**Selection from crystals that contain aluminium by band gap**

Which of 15 crystals that contain aluminium has a band gap of 0.59 eV within 0.10 eV? To answer this, the band gap was calculated candidate by candidate using LDA in the unnamed plane-wave code.

Earlier calculations give the following values of the formation energy for the candidates.

| candidate | structure | formation energy (eV/atom) |
|---|---|---|
| Al7In | R-3m | 0.060 |
| Al2InBP4 | R3m | -0.209 |
| GaAl3N4 | Amm2 | -1.421 |
| Sc2AlInN4 | Pmmm | -1.419 |
| MgAl2O4 | spinel | -3.350 |
| GaAlAs2 | Cm | -0.386 |
| CrAl10W | P312 | -0.135 |
| Al5Sb4As | P4/mmm | 0.153 |
| BaTiAl2O6 | R32 | -3.074 |
| ScAlGa2Se6 | R3 | -0.816 |
| Al2CuRu | Cmmm | -0.254 |
| AlIn3P2N2 | R3m | -0.188 |
| AlCuTe2 | Amm2 | -0.080 |
| ScAlGaInO6 | Cm | -2.729 |
| Al2Ni5Cu | I4/mmm | -0.456 |

For crystals that contain aluminium, earlier results indicate that the band gap tends to be smaller when the formation energy is higher. This was used to select the next candidate. Starting with MgAl2O4, the band gap comes out as 5.52 eV. The result is too high. The next candidate, Al5Sb4As, has a higher formation energy (0.153 eV/atom) and gives 0.00 eV. A straight line through the last two points reaches the target at a formation energy of about -0.221 eV/atom. Among the candidates not yet calculated, Al2InBP4 (-0.209 eV/atom) is closest and yields 0.34 eV. The linear estimate from the last two results is a formation energy of about -0.475 eV/atom. The closest remaining candidate is Al2Ni5Cu, with -0.456 eV/atom, and it yields 0.00 eV. Against the rule of thumb, Al2Ni5Cu lies further from the target. Other factors than the formation energy evidently matter. The search continues. Since the value falls short of the target, ScAlGa2Se6 was taken next because of its lower formation energy of -0.816 eV/atom. The result is 0.62 eV. This crystal meets the criterion, and the search stops here.